The question is which biaxial strain in the (0001) plane brings the volume per atom of AlGa2As2N (P3m1) to 19.03 Å³, within 0.04 Å³. Each run uses PBE in VASP. Runs can be made at -1.5, -0.75, 0, +0.75 and +1.5 % and at no other settings.

The search starts at 0 % and gets 19.45 Å³.

Because stretching a crystal usually gives it more volume, a value that is too high points to -1.5 %. That setting gives 19.01 Å³.

That is close enough to 19.03 Å³, within tolerance, so no further run is made.

Between runs, interpolation places exactly 19.03 Å³ near -1.432 %.